What biaxial strain in the (110) plane gives GaAs (zinc blende) the density we are after

The aim was a density of 5.19 g/cm³ for GaAs (zinc blende), within 0.01 g/cm³, by adjusting the biaxial strain in the (110) plane. All runs were SevenNet-0+D3(BJ) calculations in SevenNet. I should mention that I'm limited to -1, 0, +1 and +2 %, and runs at any other setting aren't possible.

At -1 %, the starting point, the result was 5.31 g/cm³. Because stretching a crystal usually lowers its density, a value that is too high tells you which side of the range to search. I therefore went to +1 % and got 5.19 g/cm³. That falls within the tolerance, so no further runs were needed.